## Finding the biaxial strain in the (001) plane that gives ReO3 (ReO3 type) the wanted Fermi velocity

I want to know at which biaxial strain in the (001) plane the Fermi velocity of ReO3 (ReO3 type) comes to 9.165 ×10⁵ m/s, within 0.040 ×10⁵ m/s. To find out, I run PBEsol calculations in the unnamed code. For this question, I am limited to -2.4, -1.2, 0, +1.2 and +2.4 %.

The first run, at +2.4 %, gives 8.365 ×10⁵ m/s. My first run used a setting at the end of the range, and its value came out too low. Only settings on one side remain, so I try +1.2 % next, which gives 8.586 ×10⁵ m/s. From the last two runs, a straight line suggests about -1.9 %. I take -2.4 %, the nearest available setting, which gives 9.177 ×10⁵ m/s. The result is close enough to the target, so I end the search after three runs.

Here, in the order in which I made them, are all the runs discussed so far.

```
strain (%)  mean Fermi velocity (×10⁵ m/s)
2.4                                  8.365
1.2                                  8.586
-2.4                                 9.177
```